The task is to find the pressure that brings the lattice parameter a of LiGaTe2 (I-42d) to 6.2359 Å, within 0.0070 Å. Each run is a calculation with PBEsol in ABINIT. The allowed settings are 0, 0.5, 1 and 2 GPa, and no others.

The first run is at 0 GPa. It gives 6.3151 Å. Physics helps here: pressure usually shortens the lattice parameters. The current value is too high. So we move to 1 GPa. Its result is 6.2391 Å. The tolerance is met. The search took two runs.